The question was which of 11 crystals of three elements reaches a minimum direct gap of 2.32 eV within 0.10 eV, and we answered it by calculating one candidate at a time with PW91 in FLEUR. The crystal structures had been relaxed beforehand with PBEsol.

The table gives the known mean atomic mass of every candidate.

| candidate | structure | mean atomic mass (u) |
|---|---|---|
| SnSeS | Imma | 76.6 |
| Al2InP3 | Imm2 | 43.6 |
| TaCu3S4 | P-43m | 62.5 |
| NaBiSe2 | R-3m | 97.5 |
| CsPbBr3 | cubic perovskite | 116.0 |
| ZrHfO4 | P-4m2 | 55.6 |
| ZrHfS4 | P-4m2 | 66.3 |
| ZnCd3S4 | P-43m | 66.4 |
| Mg2SeS | P3m1 | 39.9 |
| GaAgSe2 | I-42d | 83.9 |
| CaTiO3 | cubic perovskite | 27.2 |

Earlier results for crystals of three elements show that those with a higher mean atomic mass mostly have a smaller minimum direct gap, which guides the choice among these candidates.

The first candidate is Mg2SeS, whose minimum direct gap comes out as 2.87 eV. This is too high, so we turned to a crystal with a higher mean atomic mass: ZrHfO4, whose mean atomic mass is 55.6 u, gives 4.39 eV. The outcome for ZrHfO4 runs against the rule of thumb, showing that the mean atomic mass does not account for everything. The search continued. Since the result is too high, we chose NaBiSe2, whose mean atomic mass is higher at 97.5 u, and obtained 1.29 eV. A straight line through the last two results puts the target at a mean atomic mass of about 83.6 u. Of the remaining candidates, GaAgSe2 (83.9 u) comes nearest, and it gives 0.30 eV. The result for GaAgSe2 moved away from the target, against the rule of thumb, so the mean atomic mass is clearly not all that counts. We continued the search nonetheless. Since the result is too low, we chose TaCu3S4, whose mean atomic mass is lower at 62.5 u, and obtained 2.35 eV. The target, 2.32 eV, is thus matched within the tolerance, and the search ends with this crystal after five runs.